To find the biaxial strain in the (0001) plane that brings the density of CdGeP2 (R3m) to 4.650 g/cm³ within 0.020 g/cm³, runs with PBEsol in GPAW are made at several settings. Runs could be performed at -3, -1.5, 0, +1.5 and +3 % and at no other settings.

The search begins at 0 %, which gives 4.506 g/cm³. The value so far was too low. Since stretching a crystal usually lowers its density, the next run moved to −3 %, which gave 4.685 g/cm³. The runs at −3 % and 0 % lie on either side of the target. At −1.5 %, between them, the value is 4.593 g/cm³. For the neighbouring settings −3 % and −1.5 %, the results fall on either side of 4.650 g/cm³ and both lie outside the tolerance. −3 % is the closer, with 4.685 g/cm³. A straight line between the two results meets the target at about −2.4 %.